At which pressure does the Fermi velocity of NbN (rock salt) come to 8.74 ×10⁵ m/s, within 0.01 ×10⁵ m/s? I tried to answer this with PBEsol calculations in VASP. I could only run the calculations at 0, 1.5, 3 and 4.5 GPa, so the answer has to come from those settings.

I began with 0 GPa, which gives 8.62 ×10⁵ m/s.

Because I had started at an extreme setting and fallen short, there was only one direction left to go. I moved to 3 GPa and obtained 8.70 ×10⁵ m/s.

A straight line through the last two runs reaches the target at about 4.5 GPa. The nearest setting available is 4.5 GPa, and it gives 8.74 ×10⁵ m/s.

That result lies within the tolerance, so three runs were all it took.